Among 9 crystals of space group Fm-3m, we look for one with a minimum direct gap of 1.896 eV ± 0.200 eV. Candidates are calculated one by one with AM05 in VASP. Structures had been relaxed with r2SCAN before these calculations. The table lists the known mean atomic mass of each candidate.

| candidate | mean atomic mass (u) |
|---|---|
| K2AgSbF6 | 42 |
| K2AgSbCl6 | 52 |
| K2AgSbBr6 | 79 |
| La2ScAlSe6 | 82 |
| MgPb2TeO6 | 66 |
| K2AgSbI6 | 107 |
| LiScAg2Cl6 | 48 |
| Rb2KScF6 | 37 |
| Rb2KAlF6 | 35 |

Since earlier results for crystals of space group Fm-3m mostly pair a higher mean atomic mass with a smaller minimum direct gap, the search is guided by the mean atomic mass.

The search starts with K2AgSbCl6, which gives 2.300 eV.

The result is above the target. A higher mean atomic mass is needed, so MgPb2TeO6 (66 u) comes next and gives 2.683 eV.

Here the rule of thumb fails: MgPb2TeO6 moved the result away from the target. Mean atomic mass is not the whole story. The search goes on. Since the value is too high, the next candidate has a higher mean atomic mass: K2AgSbBr6, with 79 u. Result: 1.869 eV.

This is the crystal sought, and the search stops here after three runs.